For AlCu6Sn (Pmm2), the goal is a volume per atom of 13.031 Å³ within 0.010 Å³, and the strain along [001] under uniaxial stress that gives it is sought through PBEsol calculations in VASP. The available settings were limited to -1.5, 0, +1.5 and +3 %.

A first run is made at 0 % and gives 12.928 Å³. The value so far is too low. Since stretching a crystal usually gives it more volume, the next setting is +1.5 %, which gives 12.998 Å³. Moving in the right direction but falling short, the search continues at +3 %, which gives 13.066 Å³. No available setting reaches the target of 13.031 Å³ within the tolerance. It lies between the results for the neighbouring settings +1.5 % and +3 %, but neither comes close enough. The closest is +1.5 %, with 12.998 Å³, and a straight line between the two results reaches 13.031 Å³ at about +2.2 %.